The aim was to find, among 10 mercury-doped crystals, one whose substitution energy is 1.871 eV to within 0.200 eV, calculating candidates one after another with PBEsol in Quantum ESPRESSO 7.5.

Earlier calculations provide the change in volume per atom for the candidates, as summarised in the table.

| candidate | crystal structure | defect | change in volume (%) |
|---|---|---|---|
| BaCd11 | I4_1/amd | Hg-doped, cell of 24 atoms | 0.1 |
| AlGaInP3 | P3m1 | Hg-doped, cell of 36 atoms | 0.8 |
| Ga2CdGeN4 | I-4 | Hg-doped, +1.5% biaxial strain in the (001) plane, cell of 32 atoms | 0.3 |
| KMgF3 | cubic perovskite | Hg-doped, cell of 35 atoms | 0.2 |
| ZnIn2Se4 | I-4 | Hg-doped, cell of 35 atoms | -0.7 |
| LaAlO3 | I4/mcm | Hg-doped, cell of 40 atoms | 5.2 |
| Ti4C3 | R-3m | Hg-doped, cell of 28 atoms | 1.6 |
| LiNbO3 | R3c | Hg-doped, cell of 40 atoms | 3.3 |
| Al2Ga3InN6 | P3m1 | Hg-doped, cell of 48 atoms | 1.5 |
| In2Au | antifluorite | Hg-doped, cell of 24 atoms | 1.7 |

Among mercury-doped crystals, a larger change in volume per atom has mostly gone with a higher substitution energy in earlier results, and this guides which candidate to try.

1. We started with Hg-doped Ga2CdGeN4, which gives 1.211 eV.
2. Since the result is too low, we chose Hg-doped AlGaInP3, whose change in volume per atom is larger at 0.8 %, and obtained 1.993 eV.

That is close enough to the target, 1.871 eV, and the search ends with this crystal after two runs.